### Picking out one of the crystals that contain phosphorus by its minimum direct gap

This search asks which of 14 crystals that contain phosphorus reaches a minimum direct gap of 3.105 eV, within 0.100 eV. We use mBJ in VASP and calculate one candidate at a time. Before these calculations, the structures had been relaxed with another method, PBE. For each candidate we already know the mean atomic mass, as the following table shows.

```
candidate	structure	mean atomic mass (u)
MgSiP2	I-42d	28.58
KPS3	C2/m	33.25
NaPS3	C2/m	30.03
Li2NbPO6	R3	23.38
Ga4As3P	I-42m	66.83
Sr2CdP2	Ibam	69.92
NaZnP2HO7	P-1	21.94
Al2GaIn2P5	Cm	50.82
In6SbAs4P	R3	95.11
GaAlP2	P-4m2	39.66
ZnSnAsP	I2_12_12_1	72.50
Al2InAs2P	Imm2	58.27
GaIn5P6	Pm	69.14
MgCuP	Pnma	39.61
```

Among crystals that contain phosphorus, earlier results show that the minimum direct gap is mostly smaller when the mean atomic mass is higher. This guided which candidate we tried.

1. First we calculate Li2NbPO6, which gives 4.290 eV.
2. This is too high, so we next take a crystal with a higher mean atomic mass: MgCuP, whose mean atomic mass is 39.61 u. It gives 1.229 eV.
3. If the result changes linearly with the mean atomic mass through the last two points, the target lies at about 29.66 u. We therefore take NaPS3, whose mean atomic mass of 30.03 u is the closest left, and get 3.062 eV.

This crystal fulfils the target of 3.105 eV. It is the one we were looking for, found after three runs.